# Search among crystals that contain lanthanum for a given elastic constant C11

Which of 13 crystals that contain lanthanum has an elastic constant C11 of 134.8 GPa, within 6.0 GPa? Candidates are calculated one after another with PET-OMat-S, run in UPET.

Known volume per atom of the candidates, from previous calculations:

| candidate | volume per atom (Å³) |
|---|---|
| LaFe3Si2 (P6/mmm) | 14.8 |
| LaFeBi2O6 (R3) | 15.4 |
| La4Se3S (Pm-3m) | 27.7 |
| La2Mg17 (R-3m) | 24.8 |
| La2MnCoO6 (Fm-3m) | 11.9 |
| LaAl2 (cubic Laves) | 22.6 |
| LaFe2BiO6 (R3) | 12.7 |
| LaScGaN3 (P3m1) | 13.1 |
| LaTiAl4 (P6/mmm) | 20.3 |
| LaScAl2O6 (P-3m1) | 12.1 |
| LaSmSb2Te2 (P4mm) | 30.4 |
| La2MnFeO6 (Fm-3m) | 12.1 |
| LaMg2Co9 (R-3m) | 13.9 |

Among crystals that contain lanthanum, a larger volume per atom has mostly gone with a lower elastic constant C11 in earlier results. The choice is guided by this.

For LaScGaN3, taken first, the elastic constant C11 is 167.2 GPa. To bring the result down, LaFeBi2O6 is calculated next, with a larger volume per atom of 15.4 Å³. It gives 138.4 GPa. This crystal matches the target, so the search is stopped. Total: two runs.